At which strain along [0001] under uniaxial stress does the mean nearest-neighbour distance of In5As3N2 (R3m) reach 2.3547 Å, within 0.0005 Å? Calculations with PET-OMAD-S in UPET are used to find it. The available settings are -0.8, 0, +0.8 and +1.6 %, and runs at any other setting are not possible.

The first run, at -0.8 %, gives 2.3532 Å. Value too low. The correction follows from the fact that stretching a crystal usually moves its atoms apart, so 0 % is run next and gives 2.3558 Å. Result: no setting within tolerance. Best available is 0 % at 2.3558 Å. The target of 2.3547 Å falls between -0.8 % and 0 %, and a linear fit between them gives about -0.34 %.